Finding the biaxial strain in its plane that gives GeSb2Te4 (single layer) a chosen mean nearest-neighbour distance

Goal: find the biaxial strain in its plane at which the mean nearest-neighbour distance of GeSb2Te4 (single layer) equals 2.974 Å to within 0.002 Å. Method: PBEsol calculations in GPAW. The available settings are 0, +0.75, +1.5 and +3 %. Values between them cannot be run.

At 0 %, the first run gives 2.945 Å.

The next run uses +1.5 % and gives 2.960 Å. This choice follows from two facts: the value so far is too low, and stretching a crystal usually moves its atoms apart.

The linear estimate from the last two runs is about +2.90 %. At +3 %, the nearest available setting, the result is 2.975 Å.

The result meets the target of 2.974 Å within the tolerance. The search stops here.